# Finding the share of Mo replaced by W at which MoSn2 (P6_222) reached a chosen density

Our goal was a density of 12.170 g/cm³, within 0.100 g/cm³, for MoSn2 (P6_222). The question was which share of Mo replaced by W gave this, and we found out by calculation with PET-OMAD-S in UPET 0.3.1. We could only run calculations at 0, 33.3, 66.7 and 100 %, so we limited the search to these settings.

We started at 0 % and got 9.670 g/cm³. We had started at one end of the range, and the result there was already too low. Because no setting lay further out on that side, the search could only continue in the other direction. The next run used 33.3 % and returned 10.517 g/cm³. A linear estimate from the last two runs put the target near 98 %. We used 100 %, the closest setting we could take, and obtained 12.201 g/cm³. That was close enough, and the search ended here.